## Finding the strain along [110] under uniaxial stress at which VO2 (rutile) reaches a given density

Search for the strain along [110] under uniaxial stress that brings the density of VO2 (rutile) to 4.72 g/cm³, within 0.01 g/cm³, using r2SCAN calculations in the unnamed code. We are restricted to -1, 0, +1 and +2 %. Any other setting cannot be run.

Starting at +2 % gives 4.65 g/cm³.

The result is too low, and stretching a crystal usually lowers its density. Moved to +1 % accordingly, which gives 4.69 g/cm³.

The last two runs, joined by a straight line, meet the target at roughly +0.3 %. Using 0 %, the nearest available, gives 4.72 g/cm³.

This is close enough to 4.72 g/cm³, so the search ends here, after three runs.